The aim is to find the strain along a shortest lattice vector under uniaxial stress that gives GaSe (single layer) an electron affinity of 3.493 eV, to within 0.006 eV. We run calculations with HSE06@PBE in GPAW 26.7.0 to find it. The relaxation of the structures was done beforehand, with r2SCAN. The runs are limited to 0, +0.5, +1 and +1.5 %.

We start at 0 %. The result is 3.452 eV. The search started at one end of the range, and the result was too low. That leaves only the settings on one side. I chose +1 % for the next run. The result was 3.530 eV. We draw a straight line through the last two results. It meets the target at about +0.53 %. So we run at +0.5 %, the closest available setting, and get 3.490 eV. This is within the tolerance, and the search is finished.